### The transverse speed of sound of crystals that contain caesium and the search for a match

Among 13 crystals that contain caesium, we seek one whose transverse speed of sound is 1.597 km/s, within 0.040 km/s. Calculations with PBE in the unnamed code check the candidates one at a time. One property is known from the start: the mean atomic mass. The table lists it for every candidate.

```
candidate             mean atomic mass (u)
CsInWMoO8 (P3m1)                     54.63
Cs4RbCa2As3 (I4/mmm)                 92.20
CsS2O6 (R-3m)                        32.56
Cs2TlMoF6 (Fm-3m)                    68.01
Cs2HfCl6 (Fm-3m)                     73.00
Cs2Pb2IBr5 (I4/mmm)                 120.66
CsYZnTe3 (Cmcm)                     111.67
Cs2MoCl6 (Fm-3m)                     63.83
CsNiCl3 (P6_3/mmc)                   59.59
Cs2WCl6 (Fm-3m)                      73.60
Cs5Ca2As3 (I4/mmm)                   96.95
CsYWMoO8 (P3m1)                      52.47
CsLiCrO4 (F-43m)                     36.55
```

For crystals that contain caesium, earlier results point one way. When the mean atomic mass is higher, the transverse speed of sound is mostly lower. That helps decide which candidate to try.

We start with CsS2O6. The result is 3.523 km/s.

That is too high. So the next crystal should have a higher mean atomic mass. We pick CsYZnTe3, with 111.67 u. It gives 1.391 km/s.

Fitting a straight line to the last two results gives a mean atomic mass of about 104.03 u. So Cs5Ca2As3 is next, at 96.95 u. Its result is 1.596 km/s.

The result is within the tolerance of the target value. This crystal is the answer.